This entry tracks a search over biaxial strain in the (110) plane for C (diamond). The target is a maximum zone-centre phonon frequency without LO shift of 1281 cm⁻¹ within 5 cm⁻¹, and each run uses PBEsol in VASP. Available settings for the runs: -3, -1.5, 0, +1.5 and +3 %, and no others.

The search starts at 0 %, which gives 1306 cm⁻¹.

Above target so far. To find out which way to go, the next run is at +1.5 % and gives 1294 cm⁻¹.

Drawing a straight line through the two latest results puts the target at about +3.1 %, so +3 % is used as the nearest available setting. Result: 1282 cm⁻¹.

This meets the tolerance. Search finished.